### The pressure that gives Na2La2Ti3O10 (I4/mmm) a chosen lattice parameter a

The target is a lattice parameter a of 3.8562 Å for Na2La2Ti3O10 (I4/mmm), within 0.0030 Å. The setting to vary is pressure. Each run uses PET-OMat-S in UPET 0.3.1. The settings at which a calculation may be performed are restricted to 0, 2, 4 and 8 GPa.

A first calculation at 4 GPa gives 3.8426 Å. So far the result was too low. It is known that pressure usually shortens the lattice parameters. That pointed to 0 GPa as the next setting. The run gave 3.8720 Å.

A linear estimate puts the target near 2.1 GPa. The nearest setting available is 2 GPa. There the result is 3.8568 Å. This result is within the tolerance. In total the search used three runs.